# Biaxial strain in the (0001) plane as a means to set the mean nearest-neighbour distance of MgZnO2 (P-6m2)

This search seeks the biaxial strain in the (0001) plane at which the mean nearest-neighbour distance of MgZnO2 (P-6m2) equals 1.9703 Å within 0.0030 Å, computed with CHGNet 0.3.0 in the chgnet package. The accessible settings are restricted to -3, -2, -1 and 0 %.

The first run, at 0 %, gives 2.0324 Å.
Because stretching a crystal usually moves its atoms apart, a value that is too high points to -1 %. It gives 2.0121 Å.
A linear estimate from the last two runs points to about -3.1 %. We run the nearest setting, -3 %, and obtain 1.9714 Å.
After three runs, the result at -3 %, 1.9714 Å, matches the target.